Finding the right pressure for a target minimum direct gap of Mg3ZnO4 (P4/mmm)

For Mg3ZnO4 (P4/mmm), which pressure brings the minimum direct gap to 3.819 eV, give or take 0.040 eV? We find out by running LDA in SIESTA 5.4.2. Calculations can be done at 0, 5, 10 and 20 GPa and at no other settings.

We start at 10 GPa and get 4.270 eV. Too high so far. A second run at 20 GPa, to learn the direction, gives 4.680 eV. Going by a straight line through the two latest runs, the target sits at about -1.0 GPa. We run at 0 GPa and obtain 3.809 eV. That meets the target, so we stop after three runs.